This search targets a density of 6.266 g/cm³ (within 0.200 g/cm³) among 10 crystals that contain nickel. I calculate candidates one by one with WC in GPAW 26.7.0.

Below, the candidates are listed with their mean atomic mass, which is already known.

| candidate | mean atomic mass (u) |
|---|---|
| LaNi2Ge2 (I4/mmm) | 80.3 |
| LuNiBi (half-Heusler) | 147.5 |
| NiRu (CsCl type) | 79.9 |
| Ni2SiGe (P2_1/m) | 54.5 |
| Zr2NiPt (P4/mmm) | 109.1 |
| InNiSn (half-Heusler) | 97.4 |
| FeNi3 (Cu3Au type) | 58.0 |
| TaNiSi (half-Heusler) | 89.2 |
| Zr2NiPd (P4/mmm) | 86.9 |
| CaNiO2 (P4/mmm) | 32.7 |

Earlier results for crystals that contain nickel show that those with a higher mean atomic mass mostly have a higher density. I use this trend to guide the choice of the next candidate.

A first calculation for TaNiSi yields 10.000 g/cm³. Since the value is too high, the next candidate should have a lower mean atomic mass. I take CaNiO2 (32.7 u), which yields 4.864 g/cm³. From a linear estimate based on the last two results, I expect the target near a mean atomic mass of 48.1 u. The nearest remaining candidate is Ni2SiGe, at 54.5 u, which yields 7.196 g/cm³. I conclude the search after three runs without finding the wanted crystal. The search rule, together with the computed values, places the required mean atomic mass between 32.7 u and 54.5 u, and none of the candidates not yet tried lies there. Of all results, the value for Ni2SiGe, 7.196 g/cm³, came closest.